For Ge (diamond), the lattice parameter a depends on share of Ge replaced by Si. The aim is a value of 5.49 Å, within 0.01 Å. The calculations are done with PBE in the unnamed code. The settings at which a calculation may be performed are restricted to 0, 12.5, 62.5, 75 and 100 %.

The first run is at 100 %. It gives 5.47 Å. The first run used a setting at one end of the range. Its result was too low. Only settings on one side remain. The next run uses 75 %. It gives 5.53 Å. The search ends without a match. 75 % and 100 % are neighbouring settings. Their results bracket 5.49 Å. Both miss the tolerance. 100 % comes closest, with 5.47 Å. Linear interpolation puts the target at about 92 %.